I look for the biaxial strain in the (001) plane that gives HfTi3Si4 (Pm) a strain normal to the plane of -0.449 %, within 0.090 %. Method: PET-OMat-S, run in UPET 0.3.1. The available settings are -1, -0.5, +0.5 and +1 %, and nothing in between.

I start at -1 %. It gives 0.923 %. I need to correct a value that is too high. Given that a crystal that is stretched in a plane usually gets thinner across it, the setting to try is -0.5 %. It yields 0.451 %. From a straight line through the last two runs: about +0.45 %. Next run at +0.5 %, the closest I can use. Result: -0.442 %. This is close enough to -0.449 %. The search ends after three runs.